# Biaxial strain in the (001) plane as a route to a target maximum zone-centre phonon frequency without LO shift in Zn3CdO4 (Amm2)

The question here is the biaxial strain in the (001) plane at which Zn3CdO4 (Amm2) attains a maximum zone-centre phonon frequency without LO shift of 523.7 cm⁻¹, within 0.9 cm⁻¹, and it is answered by calculations with SevenNet-l3i5+D3(BJ) in SevenNet 0.13.0. Runs could be performed at 0, +1.5, +3 and +4.5 % and at no other settings.

To begin with, a run at +4.5 % gives 517.5 cm⁻¹.

With the first run placed at the extreme end of the range and its result too low, the search could only move in one direction. +3 % was therefore tried next, giving 523.6 cm⁻¹.

The result falls within the tolerance, which concluded the search.